Goal: a density of 4.286 g/cm³ for MnCu2SnS4 (I-42m), within 0.004 g/cm³, by adjusting the biaxial strain in the (100) plane. Calculations: PET-OMat-S, UPET. I have -1.5, -0.75, 0, +0.75 and +1.5 % to choose from when setting up runs, and nothing in between.

Starting at 0 %, I get 4.327 g/cm³. The result so far is too high. Since stretching a crystal usually lowers its density, I moved to +1.5 %, which gives 4.287 g/cm³. That is within the tolerance, so the search ends here.